Among 14 crystals of three elements, one with a maximum zone-centre phonon frequency without LO shift of 635 cm⁻¹, within 20 cm⁻¹, was sought. Candidates were calculated one after another with PBE, using the unnamed plane-wave code.

For all candidates, the mean atomic mass was known beforehand:

| candidate | mean atomic mass (u) |
|---|---|
| W3MoSi8 (Cmmm) | 73 |
| Ge3Se2S (Immm) | 68 |
| Ge3Sn3As8 (R3) | 84 |
| InBiO2 (P4mm) | 89 |
| MgCdTe2 (R3m) | 98 |
| Ga2HgS4 (P-42m) | 67 |
| Nb4V2C3 (C2/m) | 57 |
| TiNbMo2 (Imm2) | 83 |
| Mg2As2O7 (C2/m) | 28 |
| InPO3 (R32) | 39 |
| CaClF (P4/nmm) | 32 |
| TiNbO4 (Cmmm) | 34 |
| ZnIn2O4 (spinel) | 51 |
| Ta2AsP (Imm2) | 117 |

In earlier results for crystals of three elements, those with a higher mean atomic mass tended to have a lower maximum zone-centre phonon frequency without LO shift. Candidates were chosen with this in mind.

The first candidate was InPO3, whose maximum zone-centre phonon frequency without LO shift came out as 498 cm⁻¹.

The result was too low, so a crystal with a lower mean atomic mass was taken next: Mg2As2O7, whose mean atomic mass is 28 u. It gave 932 cm⁻¹.

Taking a linear estimate through the two latest results, the target corresponded to a mean atomic mass of about 36 u. TiNbO4 came nearest with 34 u and gave 628 cm⁻¹.

As this crystal met the target of 635 cm⁻¹, it was taken as the result of the search.